Pressure and the Debye temperature of La2SO2 (P-3m1)

The question here is at which pressure the Debye temperature of La2SO2 (P-3m1) comes within 2.0 K of 387.2 K. I answered it with PBEsol calculations in VASP 6.6.1. Only the settings 0, 4, 8 and 16 GPa are open to calculation here.

I started at 4 GPa, which gives 383.7 K.

Since the result is too low and one run cannot show the direction, I ran a second calculation at 16 GPa. The result is 400.0 K.

A straight line through the last two runs reaches the target at about 6.6 GPa. The nearest setting available is 8 GPa, which gives 391.3 K.

The target of 387.2 K lies between the results for 4 GPa and 8 GPa, two neighbouring settings, but neither result is within the tolerance. The closer of the two is 4 GPa, with 383.7 K. A straight line between the two results reaches 387.2 K at about 5.8 GPa.